Which of 12 films with (010) faces has an electron affinity of 2.571 eV, within 0.080 eV? We calculate the electron affinity one candidate at a time with PBEsol in VASP 6.6.1. Known values of the band gap, taken from earlier calculations, are given for all candidates in the table.

| candidate | crystal structure | film | band gap (eV) |
|---|---|---|---|
| In3Sb2P(010) | Imm2 | 13.4 Å | 0.331 |
| OsSbSe(010) | P2_1/c | 12.6 Å | 0.200 |
| Sc2TiSiO7(010) | Cm | 8.7 Å | 3.881 |
| NaNO2(010) | Imm2 | 13.5 Å | 1.892 |
| SrSnS3(010) | Pnma | 5.8 Å | 1.614 |
| Sr3P4(010) | Fdd2 | 4.3 Å | 1.367 |
| Sc2S3(010) | C2/m | 16.4 Å | 1.000 |
| Al4GaAs5(010) | Imm2 | 10.1 Å | 0.706 |
| InAlN2(010) | Cm | 6.6 Å | 1.181 |
| BiSbSe3(010) | Cc | 11.2 Å | 0.862 |
| Na2CdCl4(010) | Pbam | 11.8 Å | 3.824 |
| Al2PN(010) | Cm | 5.2 Å | 1.657 |

Among films with (010) faces, a larger band gap has mostly gone with a smaller electron affinity in earlier results, and the search uses this as a guide.

A first run on Na2CdCl4(010) yields 3.229 eV.

Above target, so we choose a larger band gap. Sc2TiSiO7(010) (3.881 eV) gives 2.535 eV.

Here the search ends, since this is the crystal that was looked for.